The question addressed is which biaxial strain in the (11-20) plane gives Ti2CrCN2 (P-3m1) a volume per atom of 9.41 Å³ to within 0.02 Å³. The answer comes from a series of PET-OMat-S calculations in UPET. No runs can be made between the listed settings, which are -2.25, -1.5, -0.75 and 0 %.

Starting at 0 %, the workflow obtains 9.50 Å³. The value obtained so far is too high. Because stretching a crystal usually gives it more volume, the search moves to -0.75 %, which gives 9.40 Å³. This meets the target within the allowed tolerance, and the search ends with two runs in total.